At what biaxial strain in the (110) plane does CsBr (CsCl type) have a static permittivity of 7.38, within 0.07? This is determined by calculation, using PBEsol in VASP 6.6.1. For this study, calculations are possible at -2.4, -1.2, 0, +1.2 and +2.4 % and at no other setting.

The first run, at 0 %, gives 7.92. The value is above the target. With only one point the direction is unknown, so we tried +2.4 %, which gives 8.82. On a linear estimate the target lies at roughly −1.4 %, so the next run was at −1.2 %. It gives 7.60. Drawing a straight line through the two most recent results puts the target near −1.8 %. At −2.4 %, the closest available setting, the result is 7.39. This meets the target of 7.38 within tolerance. The search is complete after four runs.

The runs described above are listed below in the order in which they were carried out.

```
strain (%)  static relative permittivity
0                                   7.92
2.4                                 8.82
−1.2                                7.60
−2.4                                7.39
```